### A target substitution energy among point defects in crystals that contain carbon

This workflow searches 9 point defects in crystals that contain carbon for one whose substitution energy equals 1.8 eV to within 0.1 eV, calculating candidates one after another with r2SCAN+rVV10 in the unnamed code. As a starting point, the workflow draws on earlier calculations of the change in volume per atom, listed here for every candidate.

| candidate | crystal structure | defect | change in volume (%) |
|---|---|---|---|
| Al6C3N2 | R-3m | Ga-doped, cell of 44 atoms | 0.2 |
| Ti2Te2C | I4/mmm | As-doped, cell of 25 atoms | -1.0 |
| Y2C3N6 | C2/m | Se-doped, cell of 33 atoms | 5.0 |
| Si3PbC4 | P3m1 | Ta-doped, cell of 32 atoms | -1.5 |
| TiW2CN2 | P-6m2 | Mo-doped, cell of 24 atoms | -0.1 |
| NbMo3C2N2 | P3m1 | B-doped, cell of 32 atoms | 0.6 |
| Nb2Si3C5 | P3m1 | Ge-doped, cell of 40 atoms | 2.6 |
| SrC2 | I4/mmm | La-doped, cell of 24 atoms | -2.1 |
| MnCN2 | R-3m | S-doped, cell of 32 atoms | 2.5 |

For point defects in crystals that contain carbon, a larger change in volume per atom has mostly been found together with a higher substitution energy in earlier results. The search uses this to decide which candidate to calculate next.

The first calculation, for La-doped SrC2, yields -0.3 eV. This is too low, so the next candidate should have a larger change in volume per atom. The choice is Mo-doped TiW2CN2, whose change in volume per atom is -0.1 %, and it gives 0.0 eV. Since the result lies below the target, a crystal with a larger change in volume per atom is taken next: S-doped MnCN2, at 2.5 %, which gives 2.9 eV. With the last result too high, B-doped NbMo3C2N2 is chosen next for its smaller change in volume per atom of 0.6 %. Its calculation gives 0.3 eV. With the results in hand, the search comes to an end without a crystal that fits. Both the guiding rule and the values so far indicate a change in volume per atom between 0.6 % and 2.5 % for the wanted crystal, but the untried candidates all fall outside that range. The best approach to 1.8 eV was S-doped MnCN2's, at 2.9 eV.